The aim is to find the biaxial strain in the (0001) plane at which Pd4Se3S5 (R3) attains a volume per atom of 18.252 Å³ (tolerance 0.030 Å³). Calculations with r2SCAN in GPAW are used to answer this. The admissible settings are limited to -1.6, -0.8, 0, +0.8 and +1.6 %.

A first calculation is made at 0 %, with the result 18.531 Å³.

At this stage the result is too high. It is known that stretching a crystal usually gives it more volume. The search therefore moves to -1.6 %, where the value is 18.249 Å³. The target is thereby reached within the tolerance, which ends the search after a total of two runs.